This section looks for a substitution energy of −3.05 eV, within 0.20 eV, among 10 oxygen-doped crystals. We compute the substitution energy of each candidate separately, with r2SCAN in VASP. The table below gives the distance to the site's neighbours of every candidate. These values come from earlier calculations.

| candidate | crystal structure | defect | mean distance to neighbours (Å) |
|---|---|---|---|
| AlBN2 | Pm | O-doped, cell of 32 atoms | 1.676 |
| Si2GeN4 | P2_1/m | O-doped, cell of 28 atoms | 1.814 |
| HfTi3N2 | Amm2 | O-doped, cell of 24 atoms | 2.120 |
| Al4As3P | R3m | O-doped, cell of 32 atoms | 2.274 |
| HfMoCN | P3m1 | O-doped, cell of 36 atoms | 2.279 |
| ZnS | zinc blende | O-doped, cell of 32 atoms | 2.046 |
| Sc3InN4 | P4/mmm | O-doped, cell of 32 atoms | 2.319 |
| Hf3CN2 | P2/m | O-doped, cell of 24 atoms | 2.337 |
| YN | rock salt | O-doped, cell of 32 atoms | 2.480 |
| Si3N4 | P6_3/m | O-doped, cell of 28 atoms | 1.809 |

Earlier work on oxygen-doped crystals shows a trend. A larger distance to the site's neighbours mostly comes with a lower substitution energy. The next candidate is chosen with this in mind.

For O-doped Si3N4, the first candidate, the substitution energy is 1.52 eV. The value exceeds the target. A larger distance to the site's neighbours is called for. O-doped YN has 2.480 Å and gives −3.17 eV. This meets the target of −3.05 eV, so the search ends here.